Finding the strain along [1-100] under uniaxial stress that gives Zn2TeS (P3m1) a target mean nearest-neighbour distance

The aim is to find the strain along [1-100] under uniaxial stress that brings the mean nearest-neighbour distance of Zn2TeS (P3m1) to 2.422 Å, within 0.001 Å. Each run is a PET-MAD-S 1.6 calculation in UPET 0.3.1. For reference, the available settings are -2.25, -1.5, -0.75 and 0 %, and no others.

Starting at -0.75 %, the calculation gives 2.425 Å.

The value so far is too high. Since stretching a crystal usually moves its atoms apart, the next run moves to -1.5 %, which gives 2.422 Å. The value is now close enough to 2.422 Å, and the search ends after two runs.